The target is a work function of 5.45 eV (within 0.02 eV) for VO2 (P4_2/mnm). Calculations with PBEsol in VASP locate the required thickness of a film with (100) faces. We considered exclusively the values 4.5, 6.8, 9.1 and 11.3 Å.

Starting from 11.3 Å, the result is 5.76 eV.

An initial calculation at the limit of the range gave a value above the target. Only settings in one direction are therefore left, and 9.1 Å follows with 5.72 eV.

Further along, at 6.8 Å, the result is 5.69 eV.

Since the previous step did not go far enough, 4.5 Å is tried and returns 5.44 eV.

Since this matches the target of 5.45 eV within the tolerance, no further runs are needed.